# Search over biaxial strain in the (001) plane for the target density of WSi2 (I4/mmm)

Runs with PBEsol in VASP 6.6.1 determine at which biaxial strain in the (001) plane the density of WSi2 (I4/mmm) equals 9.621 g/cm³, within 0.030 g/cm³. Our setup supports runs at -2, -1, 0, +1 and +2 % only.

Starting at -2 %, the calculation gives 10.261 g/cm³. The current result is too high, and stretching a crystal usually lowers its density. The next run therefore uses -1 % and yields 10.096 g/cm³. A straight line through the last two runs reaches the target at about +1.9 %. The nearest available setting is +2 %, which gives 9.608 g/cm³. The result matches the target of 9.621 g/cm³ within the tolerance, and the search stops after three runs.

For reference, the following table lists the runs described above in chronological order.

```
strain (%)  density (g/cm³)
-2                   10.261
-1                   10.096
2                     9.608
```